Which of 9 films that contain magnesium has an ionisation energy of 4.72 eV, within 0.10 eV? Candidates are calculated one by one with PBE in CP2K. Structures come from an earlier relaxation with PBEsol.

Below, the band gap of each candidate, taken from earlier calculations.

| candidate | crystal structure | film | band gap (eV) |
|---|---|---|---|
| MgSiO3(100) | Pnma | 9.9 Å | 3.50 |
| MgTa2O6(001) | P4_2/mnm | 13.8 Å | 2.74 |
| CaMgSi(001) | Pnma | 4.1 Å | 0.55 |
| Mg2Pt3O8(0001) | R-3m | 9.7 Å | 1.80 |
| Mg4ZnO5(110) | I4/m | 14.2 Å | 2.45 |
| MgCoF4(010) | Cmmm | 6.6 Å | 0.81 |
| MgTiO3(0001) | R-3 | 18.5 Å | 3.59 |
| Mg2P2O7(110) | C2/m | 10.0 Å | 4.87 |
| MgTi2O5(001) | Cmcm | 5.0 Å | 2.75 |

For films that contain magnesium, a larger band gap has mostly come with a higher ionisation energy in earlier results, and the choice uses this.

A first run on CaMgSi(001) returns an ionisation energy of 2.69 eV. To bring the value up, the next candidate has a larger band gap: Mg4ZnO5(110) (2.45 eV). It returns 4.74 eV. With this result, the crystal sought is identified.